Using GLLB-SC in GPAW 26.7.0, we determine the biaxial strain in its plane at which Bi2Sb4Te3Se6 (single layer) attains a minimum direct gap of 1.903 eV, to within 0.020 eV. Before these calculations, the crystal structures are relaxed with PBE. We compute this quantity only at -2.4, -1.2, 0, +1.2 and +2.4 %.

Starting at 0 %, we obtain a value of 1.758 eV. The value falls short of the target. Since one run does not reveal the direction, we calculate a second point at +2.4 % and obtain 1.546 eV.

From a linear estimate, the target lies at about -1.6 %. The nearest setting we can use is -1.2 %, and it yields 1.853 eV. Since the step points in the right direction but is too small, the next run is at -2.4 %. It yields 1.932 eV. The neighbouring settings -2.4 % and -1.2 % bracket the target of 1.903 eV, yet both results lie outside the tolerance. Setting -2.4 % comes closest at 1.932 eV. Linear interpolation between the two places the target near -2.0 %.